Searching crystals that contain gallium for a target formation energy

We calculate the formation energy of 12 crystals that contain gallium one by one with PBEsol in CP2K until one reaches −0.76 eV/atom within 0.08 eV/atom.

Previous calculations already determine the mean nearest-neighbour distance for every candidate, which the table summarises.

```
candidate      structure  mean nearest-neighbour distance (Å)
GaCuO2              R-3m                                 1.89
GaInTeSe            Fmmm                                 2.72
ScAlGa2In4O12         P1                                 1.95
AlGa4P5             Imm2                                 2.36
GaN            NiAs type                                 2.14
GaIn2SbAs2         I-4m2                                 2.62
HfZnGa2N4          I-42m                                 1.99
AlGaO3               R-3                                 1.89
GaInN2              R-3m                                 2.20
La2GaInNi8         P-6m2                                 2.51
GaIn6As6N            R3m                                 2.53
GaRu           CsCl type                                 2.60
```

For crystals that contain gallium, earlier results link a larger mean nearest-neighbour distance to a mostly higher formation energy, and the search relies on this link. We begin with AlGa4P5, which gives −0.45 eV/atom. We continue with GaInN2, whose mean nearest-neighbour distance is smaller at 2.20 Å, because the last result is too high. This yields 0.03 eV/atom. The result for GaInN2 moves away from the target, against the rule of thumb, so the mean nearest-neighbour distance does not decide the matter on its own. To bring the result down, we take a crystal with a smaller mean nearest-neighbour distance, namely GaCuO2 at 1.89 Å. Its result is −1.34 eV/atom. Drawing a straight line through the two latest results, we expect the target at a mean nearest-neighbour distance of about 2.02 Å. We take HfZnGa2N4, at 1.99 Å the closest left, and obtain −0.81 eV/atom. The value lies within the tolerance, so this is the crystal in question and no further candidates need checking.